Goal: a density of states near the Fermi level of 0.432 states/eV per atom (tolerance 0.010 states/eV per atom) for ZrSnTe4 (single layer), by adjusting the share of Te replaced by S. Method: PBEsol in the unnamed code. I can only run calculations at the following settings: 0, 25, 50 and 75 %.

At 75 %, the first result was 0.181 states/eV per atom. I started at the end of the available range and got a value that was too low. That leaves only the settings on one side, and I continued with 25 %, which gave 0.305 states/eV per atom. That moved toward the target but fell short. Going further, to 0 %, gave 0.429 states/eV per atom. The result lies within the tolerance of the target, so no further runs are needed.